Searching crystals of space group P-4m2 for a wanted mean nearest-neighbour distance

The aim is to find, among 11 crystals of space group P-4m2, one with a mean nearest-neighbour distance of 2.3538 Å, within 0.0300 Å. We calculate the mean nearest-neighbour distance for one candidate at a time with rSCAN in VASP. The candidates and their known values of mean atomic mass are listed below.

| candidate | mean atomic mass (u) |
|---|---|
| GaInAs2 | 83.60 |
| InBP2 | 46.89 |
| MgScGaC2 | 32.60 |
| AlBP2 | 24.93 |
| GaAlP2 | 39.66 |
| GaBP2 | 35.62 |
| AlBN2 | 16.45 |
| SiC3 | 16.03 |
| ZrTiO4 | 33.85 |
| In2AsP | 83.88 |
| SiGe2Sn | 73.01 |

In earlier results for crystals of space group P-4m2, the ones with a higher mean atomic mass have mostly had a larger mean nearest-neighbour distance too. We use this to pick the next candidate.

The first candidate is GaInAs2, with a mean nearest-neighbour distance of 2.5179 Å.

That is too high, so next comes a crystal with a lower mean atomic mass: SiGe2Sn, at 73.01 u. It gives 2.4899 Å.

A linear estimate from the last two results points to a mean atomic mass of about 21.54 u. The closest remaining candidate is AlBP2, at 24.93 u, and it gives 2.1173 Å.

The result is below the target, so the next candidate should have a higher mean atomic mass. GaAlP2, with 39.66 u, comes out at 2.3633 Å.

So this is the crystal we were looking for.